This part looks for a crystal among 12 crystals that contain indium whose Fermi velocity is 5.29 ×10⁵ m/s, with a tolerance of 0.30 ×10⁵ m/s. Candidates are calculated one after the other with HSE06, using the unnamed code. The crystal structures used here had been relaxed beforehand with a different method, r2SCAN. Before the search starts, the mean atomic mass of each candidate is known. The values are given below.

```
candidate	mean atomic mass (u)
InNi2Cu (P4/mmm)	73.94
InAu3 (Pmm2)	176.43
Ti2InN (R3m)	56.14
InSnBi (I4mm)	147.50
InNiSb (half-Heusler)	98.42
InAu2Pd (P4/mmm)	153.79
In2Pd (P4/mmm)	112.02
La2InSi (Amm2)	105.18
V2In (I4/mmm)	72.23
InAgAu2 (I-4m2)	154.16
In2Ir (P4/mmm)	140.62
In2Ir (antifluorite)	140.62
```

The choice of candidates was guided by a trend seen in earlier results for crystals that contain indium: those with a higher mean atomic mass mostly have a higher Fermi velocity.

The search starts with In2Pd, which gives 11.21 ×10⁵ m/s.

The result lies above the target, so Ti2InN is tried next, as its mean atomic mass is lower (56.14 u). It gives 3.83 ×10⁵ m/s.

The last two results give a straight line. The target lies at a mean atomic mass of about 67.19 u. Of the candidates left, V2In is closest (72.23 u). It gives 5.39 ×10⁵ m/s.

This is within the tolerance of the target, so this crystal is the one that was looked for.